At what biaxial strain in the (0001) plane does the density of In2Ni3Au (P6/mmm) reach 9.914 g/cm³, within 0.020 g/cm³? Calculations with PET-OMat-S in UPET 0.3.1 are used to answer this. Calculations are available only at -2.4, -1.6, -0.8 and 0 %.

At 0 %, the first run yields 9.702 g/cm³.
Given that stretching a crystal usually lowers its density and that the present value is too low, the next run uses -0.8 %. Its result is 9.799 g/cm³.
A straight line through the two latest runs meets the target at roughly -1.75 %. The next run is therefore at -1.6 %, the nearest available setting, giving 9.901 g/cm³.
The result lies within the tolerance, so the search stops here.